## A target density of states near the Fermi level sought within crystals that contain silicon

The question addressed here is which of 8 crystals that contain silicon reaches a density of states near the Fermi level of 0.220 states/eV per atom, with a tolerance of 0.010 states/eV per atom. It is answered by calculating the density of states near the Fermi level with r2SCAN+D4 in VASP 6.6.1, candidate by candidate.

The following table lists the candidates together with their mean atomic mass, which is already known.

```
candidate     structure  mean atomic mass (u)
SiC             WC type                    20
BaZnSi         P6_3/mmc                    77
LaZnSi         P6_3/mmc                    77
SiC           rock salt                    20
SiC                Pmma                    20
SrZnSi         P6_3/mmc                    60
SiTe2         CdI2 type                    94
Zn2Si      antifluorite                    53
```

Previous results for crystals that contain silicon suggest that the density of states near the Fermi level is mostly higher when the mean atomic mass is higher, and the candidates are chosen accordingly.

The initial calculation, for Zn2Si, returns 0.188 states/eV per atom.

This lies below the target. With its higher mean atomic mass of 77 u, BaZnSi is calculated next and gives 0.226 states/eV per atom.

The result is within the tolerance, and the search ends with this crystal.